We look for a crystal with an electron affinity of 2.585 eV, within 0.100 eV, among 14 films with (11-20) faces that contain chlorine. Each candidate is calculated separately with PBE, using GPAW 26.7.0.

For each candidate, the band gap has been computed before. The following table lists these values.

```
candidate           crystal structure                    film  band gap (eV)
Sr2ClF3(11-20)                    R3m                   4.2 Å          5.075
LiCuCl2(11-20)                   P3m1                   3.9 Å          2.499
Cs6IClO2(11-20)                 P-6m2                   8.1 Å          1.399
Sr4N2ClF(11-20)                     –  8 Å, Cl at the surface          0.711
KNaCl2(11-20)                    R-3m                  10.6 Å          4.297
Sn2SbCl(11-20)                   R-3m                   4.5 Å          0.478
Ag2BrCl(11-20)                   R-3m                   8.1 Å          1.135
CsNaCl2(11-20)                   R-3m                   4.4 Å          4.511
CsMgICl2(11-20)                     –   7 Å, I at the surface          3.455
CaClF(11-20)                 P6_3/mmc                   7.8 Å          5.290
Cd2AsCl(11-20)                   P3m1                   4.5 Å          1.763
CuAgCl2(11-20)                   P3m1                   7.9 Å          1.341
RbClO3(11-20)                     R3m                   9.1 Å          5.121
CsKPtBr3Cl3(11-20)                R3m                  11.2 Å          1.649
```

The search is guided by a trend seen in earlier results for films with (11-20) faces that contain chlorine, where a larger band gap mostly comes with a smaller electron affinity.

Starting with Sr2ClF3(11-20), we obtain 1.653 eV.

The result lies below the target, so the next choice is CsMgICl2(11-20), with a smaller band gap of 3.455 eV. This gives 2.506 eV.

This crystal is therefore the one that was looked for, and the search ends here.